Finding the biaxial strain in the (11-20) plane that gives TbYAl4 (P6/mmm) a wanted mean nearest-neighbour distance

Question: at what biaxial strain in the (11-20) plane is the mean nearest-neighbour distance of TbYAl4 (P6/mmm) equal to 2.7863 Å, within 0.0009 Å? Method: PBEsol calculations with the unnamed code. The choice is limited to -2.4, -1.2, 0 and +1.2 %, the only settings at which runs can be made.

At 0 %, the first result is 2.7845 Å. The current value is too low. Since stretching a crystal usually moves its atoms apart, we choose +1.2 %, and the result is 2.7868 Å. This is within the tolerance, so the search stops here. Between the runs, exactly 2.7863 Å would lie at about +0.94 %, by interpolation.